Calculations with HSE06 in VASP are used to determine the thickness of a film with (110) faces at which the electron affinity of CdSe (zinc blende) equals 3.940 eV, within a tolerance of 0.020 eV. Before the present calculations, all structures were relaxed with PBEsol. Only the settings 6.4, 8.6, 10.7 and 12.9 Å can be used in the calculations.

At 6.4 Å, the calculation yields 3.752 eV. An extreme setting was tried first. Its result falls short of the target, which leaves settings on one side only. Next: 10.7 Å, with 4.034 eV. The target lies between the results at 6.4 Å and 10.7 Å, so the next run is made at 8.6 Å, between them. It gives 3.949 eV. With this value the target of 3.940 eV is met within the tolerance, and the search is finished.